## Pressure as a means of setting the mean nearest-neighbour distance of ScAuSn (half-Heusler)

For ScAuSn (half-Heusler), the question is which pressure brings the mean nearest-neighbour distance to 2.774 Å, within 0.001 Å. This is answered by calculations with PBEsol in VASP. Runs are limited to 0, 0.5, 1 and 1.5 GPa, and no intermediate settings are available.

The first run, at 1 GPa, gives 2.771 Å. So far the value is too low. It is known that pressure usually brings the atoms closer together. The search therefore moves to 0 GPa, which gives 2.780 Å. A linear estimate from the last two results places the target near 0.67 GPa. We therefore run at 0.5 GPa, the closest available setting, and obtain 2.776 Å. Between the neighbouring settings 0.5 GPa and 1 GPa the result passes the target of 2.774 Å, but neither of them falls within the tolerance. Of the two, 0.5 GPa comes closest, with 2.776 Å. Interpolating linearly, the target would be reached at about 0.70 GPa.